**Dependence of the distance to the site's neighbours of GaN (wurtzite) on the share of N replaced by Cl**

I looked for the share of N replaced by Cl at which the distance to the site's neighbours of GaN (wurtzite) reaches 2.461 Å, within 0.006 Å, by calculating it with r2SCAN in the unnamed code. Only 0, 5.56, 12.5 and 25 % can be used as settings.

Starting at 0 %, I obtain 1.947 Å. The value from the first run, taken at an end of the range, was too low. The settings left to try all lie on the same side of it. Of these, 12.5 % is next, with a result of 2.475 Å. Because the results at 0 % and 12.5 % lie on either side of the target, I tried 5.56 % next. This gives 2.445 Å. The neighbouring settings 5.56 % and 12.5 % give results on either side of the target of 2.461 Å, and no setting between them is available. Neither result lies within the tolerance. The closest is 12.5 %, with 2.475 Å, and a straight line through both results meets the target near 9.3 %.